Finding the strain along [010] under uniaxial stress that gives Ta2O5 (Pmmn) a chosen mean nearest-neighbour distance

We want to find the strain along [010] under uniaxial stress at which Ta2O5 (Pmmn) has a mean nearest-neighbour distance of 1.941 Å, within 0.001 Å. To find it, we use calculations with PBEsol, carried out in VASP. Calculations are available only at the following settings: 0, +0.75, +1.5 and +2.25 %.

The search begins at 0 %, where the result is 1.931 Å. The value so far is too low. Since stretching a crystal usually moves its atoms apart, the next setting should lie on the side this indicates, so we try +0.75 %. It gives 1.935 Å. Since the last step helped but did not go far enough, the next run is at +2.25 %. It gives 1.941 Å. The result lies within the tolerance, so no further runs are needed.